# Selecting a crystal from crystals of space group Cm that contain selenium by its minimum direct gap

The aim is to find which of 10 crystals of space group Cm that contain selenium has a minimum direct gap of 0.66 eV, within 0.05 eV. The minimum direct gap is calculated for one candidate at a time, with rev-vdW-DF2 in VASP.

The candidates are listed below together with their volume per atom. Each value is taken from earlier calculations.

| candidate | volume per atom (Å³) |
|---|---|
| Ga4TeSeS2 | 24.731 |
| Ga2SeS | 23.158 |
| In2SeS | 25.291 |
| WMo2Se6 | 20.533 |
| Al2SeS | 23.760 |
| W4Se5O3 | 17.516 |
| Ga2InSe3 | 26.524 |
| W4TeSe4S3 | 20.316 |
| Sn8TeSe7 | 27.977 |
| In6TeSe2S3 | 29.371 |

Earlier results for crystals of space group Cm that contain selenium show that those with a larger volume per atom mostly have a smaller minimum direct gap. This guides the choice of candidates.

1. The first candidate, Ga4TeSeS2, gives 0.79 eV.
2. The result is above the target. The next candidate, In2SeS, has a larger volume per atom of 25.291 Å³ and gives 1.22 eV.
3. With In2SeS, the search moved away from the target despite the rule of thumb. The volume per atom is only part of the picture. Since the result is too high, In6TeSe2S3 is chosen next for its larger volume per atom of 29.371 Å³. It yields 0.32 eV.
4. A straight line through the last two results puts the target at a volume per atom of about 27.830 Å³. Of the crystals left, Sn8TeSe7 comes nearest (27.977 Å³) and gives 0.69 eV.

With this result, the target of 0.66 eV is met within the tolerance. The crystal sought has thus been found.